Which of the crystals that contain gallium has the wanted minimum direct gap

Target: a minimum direct gap of 4.06 eV, within 0.10 eV. Candidates: 9 crystals that contain gallium. Each is calculated in turn with optB88-vdW, using SIESTA. The crystal structures were relaxed beforehand with r2SCAN.

Already known for every candidate is its mean atomic mass:

```
candidate      structure  mean atomic mass (u)
ScGaO3              C2/m                    33
Ga2In2AsP3           R3m                    67
Ba4Y2ScGaSe10         Cm                    91
GaAlSb2              R3m                    85
TaGaO4              C2/m                    52
GaAlP2               R3m                    40
GaSb4As5              Cm                    93
GaN            rock salt                    42
GaSnCl5             Immm                    52
```

For crystals that contain gallium, a higher mean atomic mass has mostly gone with a smaller minimum direct gap in earlier results, and the choice follows this. The search starts with GaN, which gives 2.77 eV. The result is below the target. A lower mean atomic mass is needed, so ScGaO3 (33 u) comes next and gives 4.03 eV. This crystal meets the target 4.06 eV, and the search ends.